### Tuning the density of states near the Fermi level of Pd2TeSe3 (Pc) by biaxial strain in the (001) plane

At what biaxial strain in the (001) plane does the density of states near the Fermi level of Pd2TeSe3 (Pc) reach 0.41 states/eV per atom, within 0.02 states/eV per atom? Calculations with r2SCAN+rVV10 in VASP 6.6.1 were used to find out. Be aware that the structures were not relaxed with the same method. The relaxation was done earlier with rev-vdW-DF2. Calculations are available only at the following settings: -4.5, -3, -1.5 and 0 %.

At 0 %, the starting point, the result is 0.56 states/eV per atom.

The first run sat at one end of the available settings and its value came out too high. That leaves only the settings on one side, so the next run uses -3 %, which gives 0.48 states/eV per atom.

From the last two runs, a linear estimate places the target at about -5.6 %. At -4.5 %, the closest available setting, the result is 0.36 states/eV per atom.

Here the available settings are simply too coarse. The target of 0.41 states/eV per atom falls between neighbouring settings -4.5 % and -3 %, and neither result is within the tolerance. Interpolating in a straight line gives about -3.9 %. The closest actual result is 0.36 states/eV per atom, for -4.5 %.